Which of 12 crystals of two elements has a minimum direct gap of 2.1 eV, within 0.1 eV? We calculate the minimum direct gap one candidate at a time with mTASK in VASP. Structures used here come from earlier relaxations with HSE06+D3. The table below lists the mean atomic mass of each candidate, which is already known:

| candidate | mean atomic mass (u) |
|---|---|
| CS2 (rutile) | 25 |
| GaS (R-3m) | 51 |
| SnF4 (C2/c) | 39 |
| GeCl3 (R-3) | 45 |
| Se2C (P4_2/mnm) | 57 |
| GeBr3 (R-3) | 78 |
| Se2C (rutile) | 57 |
| WS2 (R3m) | 83 |
| CO2 (Pbcn) | 15 |
| GaTe (R-3m) | 99 |
| GeI3 (R-3) | 113 |
| SnS2 (P6_3mc) | 61 |

In earlier results for crystals of two elements, the mean atomic mass and the minimum direct gap mostly moved in opposite directions, with a higher mean atomic mass matching a smaller minimum direct gap. This informs which candidate comes next.

First, CS2: the result is 4.2 eV. Too high. The next choice is GaS, whose mean atomic mass of 51 u is higher, and its result is 3.3 eV. Linear estimate from the last two results: a mean atomic mass of about 86 u. The nearest remaining candidate, WS2 at 83 u, gives 2.2 eV. With this, the crystal that was looked for is found.